At which strain along [11-20] under uniaxial stress does Si5Ge (P3m1) reach a transverse strain of 0.42 %, within 0.05 %? LDA calculations in CP2K 2026.2 answer this. The search is restricted to the settings -2.4, -1.2, +1.2 and +2.4 %.

First, at +2.4 %, the result is -0.56 %. So far the value is too low, and a crystal that is stretched in one direction usually shrinks across it. This points to -1.2 %, giving 0.22 %. The last two runs, joined by a straight line, point to about -2.1 %. At -2.4 %, the closest available, the result is 0.44 %. This matches 0.42 % within the tolerance. The search ends after three runs.